We want the formation energy of Si3Ge4Sn (Amm2) at 0.199 eV/atom, within 0.002 eV/atom. Calculations with PBE in the unnamed plane-wave code tell us which share of Si replaced by Pb achieves this. We treat the settings as a discrete list: 0, 33.3, 66.7 and 100 %. A run at any value outside this list is not possible.

The first run, at 0 %, gives 0.071 eV/atom. Our first choice is the setting at one end of the range, and the result is too low. Only one side is left to search. We continue with 33.3 %, which gives 0.165 eV/atom.

The direction is right and the step too short, so we continue to 100 % and obtain 0.199 eV/atom. This is within the tolerance, so the search stops here.

Here are all the runs from this section, in the order we carried them out.

```json
[
  {"share replaced (%)": 0, "formation energy (eV/atom)": 0.071},
  {"share replaced (%)": 33.3, "formation energy (eV/atom)": 0.165},
  {"share replaced (%)": 100, "formation energy (eV/atom)": 0.199}
]
```